Which of 8 crystals of four elements has a volume per atom of 12.7 Å³, within 0.6 Å³? The volume per atom is calculated with LDA in GPAW, one candidate at a time.

For all candidates, the mean atomic mass is known in advance:

| candidate | structure | mean atomic mass (u) |
|---|---|---|
| Ga3In2AuSb6 | P3m1 | 113.9 |
| Ga2In2As3P | Pm | 78.1 |
| CuSiBiS | R3m | 83.2 |
| AlGaBiAs | I2_12_12_1 | 95.2 |
| LiZnPtSn | F-43m | 96.5 |
| Sr2FeCoO6 | Fm-3m | 38.6 |
| SiGe2SnO8 | Cmm2 | 35.0 |
| TaMoSe2S2 | P3m1 | 83.2 |

The choice is guided by earlier results for crystals of four elements, in which a higher mean atomic mass mostly coincides with a larger volume per atom.

1. We start with SiGe2SnO8, which gives 9.4 Å³.
2. This lies below the target. With its higher mean atomic mass of 38.6 u, Sr2FeCoO6 is calculated next and gives 10.4 Å³.
3. Below the target, the search moves to a higher mean atomic mass and takes Ga2In2As3P (78.1 u). This gives 24.0 Å³.

The search produced no match. Its rule and the results obtained narrow the required mean atomic mass to between 38.6 u and 78.1 u, and no candidate still untested lies in that range. Of the crystals computed, Sr2FeCoO6 gave the closest value, 10.4 Å³.